# Which of the crystals that contain tin has the wanted volume per atom

Here is a search problem. Which of these 12 crystals that contain tin has a volume per atom of 24.4 Å³ to within 0.4 Å³? We answer it with VASP at the PBE level, one candidate after another. The candidates and their known mean atomic mass are as follows.

| candidate | structure | mean atomic mass (u) |
|---|---|---|
| BaSnF6 | P2/m | 46.3 |
| Ag2SnBi | P-6m2 | 135.9 |
| In5Sn7 | I4mm | 117.1 |
| Ge4Sn7C3 | R3m | 82.7 |
| ErMn6Ge2Sn4 | P6/mmm | 85.9 |
| Ge9Sn | Imm2 | 77.2 |
| NiAgAu2Sn2 | Cmcm | 133.0 |
| Ti2SnPbO6 | R-3 | 51.8 |
| AlSn2 | I4/mmm | 88.1 |
| SnTeO4 | Cmmm | 51.7 |
| GeSn | P2 | 95.7 |
| Zn2CdSnO4 | P3m1 | 53.2 |

For crystals that contain tin, earlier results show the mean atomic mass and the volume per atom mostly rising together, so a higher mean atomic mass suggests a larger volume per atom. That guides our choice.

We start with Ge4Sn7C3, which gives 23.8 Å³. This is too low, so a crystal with a higher mean atomic mass is chosen next: ErMn6Ge2Sn4, with a mean atomic mass of 85.9 u. It gives 16.5 Å³. This time the rule of thumb failed: ErMn6Ge2Sn4 took us further from the target. The mean atomic mass alone does not decide the outcome. Since the result is too low, Ag2SnBi comes next. Its mean atomic mass of 135.9 u is higher. The calculation gives 24.2 Å³. This crystal fits the target, and the search is done.